Calculations with MACE-MPA-0 in MACE determine at which share of C replaced by B the lattice parameter a of VWC2 (Pmm2) reaches 2.7710 Å within 0.0007 Å. The accessible settings are limited to 0, 6.25, 12.5 and 25 %.

The calculation at 6.25 % comes first and gives 2.7731 Å.
The result is above the target. To find the direction, a second run is made at 0 %, which gives 2.7705 Å.
At 0 %, the result of 2.7705 Å meets the target. The search took two runs.